### The biaxial strain in the (001) plane at which Al2AsP (P-4m2) attains a chosen bulk modulus

Using Quantum ESPRESSO with PBEsol, we looked for the biaxial strain in the (001) plane at which Al2AsP (P-4m2) attains a bulk modulus of 66.20 GPa, accepting results within 0.70 GPa. Runs are available at 0, +1.5, +3 and +4.5 % and at no other settings.

Beginning at 0 %, we find 79.42 GPa. Because the first run was already at a limit of the range and came out too high, the remaining choices all fall on one side. +1.5 % was next in line and produced 74.61 GPa. Following a straight line through the two most recent runs, we expect the target around +4.1 %. At +4.5 %, the nearest available setting, we obtain 65.88 GPa. This is within the tolerance of the target value, so the search ends here after three runs.